The question is which of 8 crystals of space group P-4m2 has a band gap of 0.990 eV, within 0.040 eV. I calculate the band gap with PBEsol in Elk, one candidate at a time. For the structures, I rely on relaxations done with r2SCAN before the present calculations. The table below lists the mean atomic mass of each candidate, which is already known.

| candidate | mean atomic mass (u) |
|---|---|
| Ga2AsP | 61.34 |
| GaInAs2 | 83.60 |
| HfSnO4 | 60.20 |
| AgGaS2 | 60.43 |
| GaAgTe2 | 108.20 |
| GaInBi2 | 150.63 |
| GaInSb2 | 107.02 |
| SiGe3 | 61.49 |

Earlier results for crystals of space group P-4m2 show that those with a higher mean atomic mass mostly have a smaller band gap, and I use that to guide the choice.

First comes GaAgTe2. Its band gap is 0.000 eV.

Too low, so I move to a lower mean atomic mass. Ga2AsP has 61.34 u and comes out at 1.005 eV.

It falls within the tolerance, so this crystal is the one, found after two runs.